### Finding the strain along [11-20] under uniaxial stress that gives MgAl2C2 (P-3m1) the wanted minimum direct gap

The goal is a minimum direct gap of 2.732 eV, within 0.030 eV, for MgAl2C2 (P-3m1). The setting to adjust is the strain along [11-20] under uniaxial stress, and each run uses WC in ABINIT. The crystal structures were relaxed beforehand with PBEsol, a different method from the one used for these values. You may choose from -3, -2, -1 and 0 %, and no other settings are possible.

A first calculation at −2 % yields 2.801 eV. Next, to find out which way to move from a value that is too high, we run at −3 %: 2.657 eV. The search ends without a match. The settings −3 % and −2 % are next to each other among those available, and 2.732 eV falls between their results, but neither result is within the tolerance. The nearest is −2 % at 2.801 eV, and a linear interpolation puts the target at roughly −2.5 %.